## Pressure required for a target change in volume per atom in RbLaCuO3 (Imm2)

This record addresses the following question: at which pressure does the change in volume per atom of RbLaCuO3 (Imm2) reach −7.5 %, within 0.3 %? The answer is determined by calculations with MACE-MPA-0 in MACE 0.3.16. Calculations are available only at the following settings: 2, 4, 6 and 8 GPa.

The first run, at 2 GPa, gives −2.2 %.

A value that is too high at the outermost setting leaves only one direction open. This was the outcome of the first run, and the search continued with 4 GPa, which gave −4.1 %.

A straight line through the last two runs reaches the target at about 7.6 GPa. The nearest available setting is 8 GPa, which gives −7.4 %.

The result is close enough to −7.5 %, so no further runs are needed. The search took three runs.